This entry records a search among 11 crystals of four elements for a minimum direct gap of 2.26 eV, within 0.20 eV. I run HSE06@PBE in GPAW for one candidate at a time. I used structures relaxed with PBE as input for these calculations. The candidates and their mean atomic masses, which are already known:

| candidate | structure | mean atomic mass (u) |
|---|---|---|
| SrAl4PbTe8 | P422 | 101.7 |
| Ba2ZnMoO6 | Fm-3m | 53.2 |
| HfSnPb2O6 | P4/mmm | 80.8 |
| ZnCdRh4O8 | F-43m | 51.2 |
| GeSnTeS | R3m | 87.8 |
| LaYGa2O6 | R32 | 46.3 |
| MgCdC2O6 | R-3 | 25.7 |
| BaZrAl2O6 | R32 | 37.9 |
| Li2CdSiO4 | C222_1 | 27.3 |
| BaCaSeO | P4/mmm | 68.1 |
| LaYSi2O7 | C2 | 36.0 |

The choice is guided by earlier results for crystals of four elements, where a higher mean atomic mass has mostly come with a smaller minimum direct gap. My first calculation is for MgCdC2O6. The result is 6.12 eV. To bring the value down I go to a higher mean atomic mass: HfSnPb2O6 at 80.8 u gives 3.59 eV. Too high, so I move to a higher mean atomic mass and pick SrAl4PbTe8 (101.7 u). The result is 2.27 eV. This crystal meets the target within the tolerance, and I stopped after three runs.